Using PET-OMat-S+D3(BJ) in UPET, I calculate the volume per atom of 10 crystals of space group P-3m1 one at a time until one gives 21.01 Å³ within 0.30 Å³. The mean atomic mass of each candidate is already known and is listed below.

```
candidate    mean atomic mass (u)
Cs2TiF6                      47.5
Y2SeS2                       64.2
Mo2TeSe3                     92.7
Sb2S3                        67.9
Pt2SnS6                      77.9
Al2Se3                       58.2
Mg2SiO4                      20.1
HfTiS4                       59.1
Mg3Sb2                       63.3
Cs2Al2Sb2O7                  51.9
```

For crystals of space group P-3m1, a higher mean atomic mass has mostly gone with a larger volume per atom in earlier results, and this guided my choice. For Cs2Al2Sb2O7, the first candidate, I get 19.69 Å³. Too low, so next comes HfTiS4 with a higher mean atomic mass of 59.1 u, giving 19.95 Å³. A straight line through the last two results puts the target at a mean atomic mass of about 88.5 u. Of the remaining candidates, Mo2TeSe3 comes nearest (92.7 u), and it gives 20.86 Å³. This is the crystal I was looking for.